# The biaxial strain in the (001) plane at which Rb3Na2Br5 (I4/mmm) attains a given mean nearest-neighbour distance

The question is at which biaxial strain in the (001) plane the mean nearest-neighbour distance of Rb3Na2Br5 (I4/mmm) reaches 3.206 Å, within 0.002 Å. Calculations with PBE in the unnamed plane-wave code answer it. Calculations are available only at 0, +1.5, +3 and +4.5 %.

Starting at 0 %, the result is 3.222 Å. The first run, at the extreme end of the available settings, gives a value above the target, so only the settings on one side remain. The next is +1.5 %, which gives 3.206 Å. The result meets the target of 3.206 Å within the tolerance, so the search stops here.